# Finding a target shear modulus among crystals of space group P-42_1m

This page records a search among 10 crystals of space group P-42_1m for a shear modulus of 68.33 GPa, within 5.00 GPa. Each candidate is calculated in turn with MACE-MPA-0 in MACE.

For reference, mean nearest-neighbour distance is listed below for all candidates, taken from calculations made earlier.

| candidate | mean nearest-neighbour distance (Å) |
|---|---|
| TiRuO4 | 1.969 |
| HfNbO4 | 2.055 |
| Mg2Zn2TeSe2S | 2.490 |
| HfGeO4 | 1.945 |
| SiGeO4 | 1.800 |
| TiSiO4 | 1.817 |
| MgAs2O6 | 1.813 |
| TaVO4 | 1.984 |
| TiVO4 | 1.951 |
| RuPbO4 | 2.013 |

For crystals of space group P-42_1m, earlier results indicate that the shear modulus is mostly lower when the mean nearest-neighbour distance is larger. This trend was applied when selecting candidates.

MgAs2O6 is calculated first, and its shear modulus comes out as 81.69 GPa.

The value lies above the target, and a candidate with a larger mean nearest-neighbour distance is taken: TiSiO4 (1.817 Å), which gives 151.75 GPa.

For TiSiO4, the value moved away from the target, contrary to the rule of thumb. The mean nearest-neighbour distance is therefore not the only factor, and the search goes on. With the result above the target, HfNbO4 is calculated next, as its mean nearest-neighbour distance of 2.055 Å is larger. This yields 72.89 GPa.

The target of 68.33 GPa is met by HfNbO4, with 72.89 GPa. Three runs were needed.